### Searching among crystals that contain calcium for a given bulk modulus

We look for a bulk modulus of 62.46 GPa, within 5.00 GPa, among 9 crystals that contain calcium. The candidates are calculated one after the other with MACE-MPA-0, run in MACE 0.3.16.

The formation energy of each candidate has been calculated before. These results are collected below.

\begin{tabular}{lrr}
\hline
candidate & structure & formation energy (eV/atom) \\
\hline
CaCd2C3N6 & C2/m & -0.34 \\
Ca4Se3O & Pm-3m & -2.05 \\
CaTiAl2O6 & P4/mmm & -2.74 \\
Ca2ScRuO6 & C2/m & -2.61 \\
BaSr2Ca15 & C2/m & 0.01 \\
CsCaI2Cl & P4/mmm & -1.97 \\
SrCaCu2O4 & P4/mmm & -1.88 \\
CaLa2SnO6 & P2\_1/c & -3.03 \\
Ca4BiSbO & I4mm & -1.61 \\
\hline
\end{tabular}

A trend from earlier results guides the choice. Among crystals that contain calcium, those whose formation energy is higher mostly have a bulk modulus that is lower.

1. The first candidate is SrCaCu2O4, which gives 112.90 GPa.
2. The value is above the target. We therefore choose CaCd2C3N6, which has a higher formation energy of -0.34 eV/atom, and obtain 80.75 GPa.
3. That is too high, so next we pick a crystal with a higher formation energy: BaSr2Ca15, at 0.01 eV/atom. It gives 16.04 GPa.

In all, three runs were made, and none produced the crystal we were after. The rule that steered the search, read together with these results, places the wanted formation energy between -0.34 eV/atom and 0.01 eV/atom. No untried candidate has a value there. The closest was CaCd2C3N6, at 80.75 GPa.